# Which of the crystals that contain tellurium has the effective hole mass we are after?

Here the goal is an effective hole mass of 0.14 mₑ, to within 0.03 mₑ, and the candidates are 10 crystals that contain tellurium. Using PBE in CP2K 2026.2, we calculate them one at a time. The crystal structures were relaxed beforehand with PBEsol, a different method from the one used for these values.

Earlier calculations already give the band gap of each candidate, as listed below.

| candidate | band gap (eV) |
|---|---|
| MgCd2Te2Se (P3m1) | 0.6 |
| MgZn3Te4 (Pm) | 1.3 |
| Y4TeSeO4 (Cmmm) | 1.6 |
| GaTlTeSe (P4/mbm) | 0.4 |
| Sn2TeO5 (C2/c) | 1.1 |
| Pb2TeO5 (C2/c) | 1.9 |
| MgZn7Te8 (Pm) | 1.3 |
| Cd5Te4S (R3m) | 0.3 |
| Y2TeO2 (I4/mmm) | 1.1 |
| Cd5Te4Se (R3m) | 0.4 |

Among crystals that contain tellurium, a larger band gap has mostly gone together with a larger effective hole mass in earlier results. That helps decide which candidate to try. The search begins with MgCd2Te2Se, giving 0.25 mₑ. The value lies above the target. A crystal with a smaller band gap should help, so GaTlTeSe (0.4 eV) is next, giving 0.44 mₑ. So GaTlTeSe went the wrong way. The rule of thumb does not always hold, and the band gap is only part of the picture. Since that is too high, Cd5Te4S, with a smaller band gap of 0.3 eV, is next. Result: 0.14 mₑ. So this is the crystal we set out to find, and it took three runs to get there.